## Choosing among films with (010) faces that contain selenium by surface energy

The task is to find, among 11 films with (010) faces that contain selenium, one with a surface energy of 0.35 J/m² within 0.01 J/m². Candidates are calculated one after another using PBEsol in the unnamed code. Earlier calculations give the mean nearest-neighbour distance of each candidate, as listed in the table below.

```
candidate         crystal structure    film  mean nearest-neighbour distance (Å)
Ga2HgSe2(010)                  C2/m   3.7 Å                               2.5415
AgSbSe(010)                    Pnma   4.3 Å                               2.5282
Bi2Se3(010)                    Pnma   8.2 Å                               2.7090
InSe(010)                      Pnnm  11.1 Å                               2.7089
TlAgSe(010)                    Pnma   9.2 Å                               2.7248
Mg2CdSe3(010)                    Cc  19.0 Å                               2.5575
FeAsSe(010)                  P2_1/c  11.6 Å                               2.2761
InCdAgSe3(010)                   Cm   8.5 Å                               2.5622
PdSeS(010)                   Pca2_1  11.4 Å                               2.2667
Cd4HgTe4Se(010)                Imm2  11.4 Å                               2.7179
Sc2Ge2Te4Se(010)                 Cm  11.5 Å                               2.7117
```

Earlier results for films with (010) faces that contain selenium show that those with a larger mean nearest-neighbour distance mostly have a lower surface energy, and we use this to guide the choice.

1. Our first candidate, Mg2CdSe3(010), gives 0.43 J/m².
2. The result is above the target, so we move to a crystal with a larger mean nearest-neighbour distance. We choose InSe(010) (2.7089 Å), which gives 0.58 J/m².
3. The rule of thumb fails here: InSe(010) lies further from the target than before. The mean nearest-neighbour distance is not all that counts, and the search continues. Since the value is too high, we try TlAgSe(010), whose mean nearest-neighbour distance is larger at 2.7248 Å. The result is 0.33 J/m².
4. Too low. A smaller mean nearest-neighbour distance should help, so Sc2Ge2Te4Se(010) is next, with a mean nearest-neighbour distance of 2.7117 Å. It gives 0.23 J/m².
5. Against expectation, the result for Sc2Ge2Te4Se(010) is further from the target. This shows that the mean nearest-neighbour distance alone does not determine the outcome. We continue the search. To bring the value up, we pick a crystal with a smaller mean nearest-neighbour distance: Bi2Se3(010), at 2.7090 Å. This gives 0.35 J/m².

This crystal meets the requirement, so no further candidates need to be checked.